### The product of resistivity and mean free path of crystals of space group P-6 and the search for a set value

Goal: a product of resistivity and mean free path of 15.1 ×10⁻¹⁶ Ω m², within 0.7 ×10⁻¹⁶ Ω m². Candidates: 11 crystals of space group P-6. Method: PBEsol in VASP, one candidate per run.

Each candidate's volume per atom has been calculated before. The values are listed below.

```
candidate,volume per atom (Å³)
HfTaVN3,10.8
TiTaVN3,10.2
TaVMoP3,14.2
TaNbVN3,10.5
ZrTaVN3,10.9
Ta2NbN3,11.2
Ta2VN3,10.5
Ta2MoN3,11.1
TaWMoP3,14.6
TaNbMoP3,15.1
Ta2WN3,11.1
```

For crystals of space group P-6, a larger volume per atom mostly means a smaller product of resistivity and mean free path. We use this to choose the next candidate. We start with ZrTaVN3. The result is 19.2 ×10⁻¹⁶ Ω m². Since the result is too high, we choose a crystal with a larger volume per atom. This is Ta2NbN3, at 11.2 Å³. Its result is 33.1 ×10⁻¹⁶ Ω m². Ta2NbN3 breaks the rule of thumb. Its result moved away from the target. Clearly volume per atom is not the only factor. We go on. Since the result is too high, we choose a crystal with a larger volume per atom. This is TaNbMoP3, at 15.1 Å³. Its result is 15.1 ×10⁻¹⁶ Ω m². This meets the target. TaNbMoP3 gives 15.1 ×10⁻¹⁶ Ω m². The search took three runs.